**Screening of crystals that contain cadmium for a target band gap**

Calculations with r2SCAN in GPAW 26.7.0 were performed for one candidate at a time, to identify which of 13 crystals that contain cadmium has a band gap of 2.0 eV within 0.1 eV.

Each candidate is listed below with its mean atomic mass, which was available before the search.

| candidate | structure | mean atomic mass (u) |
|---|---|---|
| Mg3Zn2CdTe6 | P3m1 | 90.14 |
| MgZnCd2S4 | P3m1 | 55.34 |
| Cd3PbS4 | Pm-3m | 84.08 |
| MgCdO2 | Cm | 42.18 |
| Cd5Hg3SeS7 | P3m1 | 91.70 |
| AlGaCdS4 | I-4 | 48.19 |
| MgCdSe2 | R-3m | 73.66 |
| CdPb3Te2S2 | R-3m | 131.67 |
| Zn3Cd5Se4S4 | Cm | 75.14 |
| ScAlCdTe2S2 | C2 | 71.95 |
| ZnCdTe2 | P-4m2 | 108.25 |
| ZnCdSiO4 | Imma | 38.55 |
| CdHg5S6 | P1 | 108.98 |

Among crystals that contain cadmium, a higher mean atomic mass has mostly gone with a smaller band gap in earlier results, and the selection was made accordingly.

The calculation for ZnCdTe2, taken first, yields 1.4 eV.

To raise the result, a candidate with a lower mean atomic mass was selected: Mg3Zn2CdTe6, with 90.14 u. It gives 1.6 eV.

A straight line through the last two points reaches the target at a mean atomic mass of about 53.92 u. Among the candidates not yet calculated, MgZnCd2S4 (55.34 u) is closest and yields 2.0 eV.

With this result within the tolerance, the search is complete. It required three runs.